Finding the biaxial strain in the (0001) plane at which AlGaO3 (R-3) reaches a set in-plane stress

I want the biaxial strain in the (0001) plane that brings the in-plane stress of AlGaO3 (R-3) to -8.488 GPa, within 0.800 GPa, and I find it through PBE calculations in the unnamed code. Runs are possible at -1.6, -0.8, +0.8 and +1.6 %, and at no settings outside this list.

At +1.6 %, the first calculation yields 7.382 GPa. So far the result has been too high. More stretching needs more tensile stress, which is why I chose +0.8 % for the next run. The result was 3.788 GPa.

A straight line through the last two runs reaches the target at about -1.93 %. The nearest available setting is -1.6 %, which gives -8.207 GPa. With that, the target is met and no further runs are needed.